## The density across crystals of space group R-3 that contain oxygen and the search for a desired value

Among 10 crystals of space group R-3 that contain oxygen, we seek one whose density is 3.33 g/cm³ within 0.10 g/cm³, calculating candidates one by one with LDA+U in SIESTA 5.4.2. For each candidate, the mean atomic mass is available beforehand, as shown below.

```
candidate  mean atomic mass (u)
CaPbC2O6                   36.7
HfZnO3                     58.4
CaMgC2O6                   18.4
ZrZnO3                     40.9
CaZnC2O6                   22.5
CaCdC2O6                   27.3
MgSnO3                     38.2
CaMnC2O6                   21.5
TiZnO3                     32.2
MgTiO3                     24.0
```

Earlier results for crystals of space group R-3 that contain oxygen show that those with a higher mean atomic mass mostly have a higher density, and this guides the choice of candidate.

The first candidate is CaMgC2O6, whose density comes out at 3.01 g/cm³. This is too low, so a crystal with a higher mean atomic mass is taken next: CaMnC2O6, whose mean atomic mass is 21.5 u. It gives 3.36 g/cm³. This is the crystal that was looked for, and no further candidates need be examined.